Take SiO2 (Pa-3). Which pressure gives it a mean nearest-neighbour distance of 1.817 Å, to within 0.001 Å? We'll find out by running AM05 in VASP 6.6.1. Runs are possible at 0, 1.5, 3 and 6 GPa. That's the full list.

First run: 0 GPa. Result: 1.819 Å.

Right now we are too high. Here is the physics: pressure usually brings the atoms closer together. That points to 3 GPa. The result is 1.814 Å.

Draw a straight line through the last two runs. It hits the target at about 1.2 GPa. The nearest setting we can use is 1.5 GPa. There we get 1.817 Å.

That is inside the tolerance. We end the search after three runs.